For CsTlBrF2 (Imm2), I searched for the strain along [001] under uniaxial stress that sets its minimum direct gap to 2.472 eV, within 0.006 eV, using PBE in VASP. The settings available to me were limited to -1, 0, +1 and +2 %.

I started at -1 % and got 2.557 eV.

At the edge of the available range, the first setting gives a value above the target. The search is thus restricted to one side. Setting +1 % is tried next and yields 2.472 eV.

That result lies within the tolerance, so two runs were all it took.